This part of the work searches over pressure for NaLaZr2O6 (Pmm2) until its minimum direct gap matches 3.64 eV to within 0.01 eV, using PBE calculations in VASP. The available settings are 0, 3, 6 and 9 GPa, and nothing in between can be run.

First up is the run at 0 GPa, which gives 3.77 eV.

A value that is too high from the very end of the range narrows things down to one side. Our next run therefore used 6 GPa, and it returned 3.64 eV.

This meets the target of 3.64 eV within the tolerance, and the search is finished.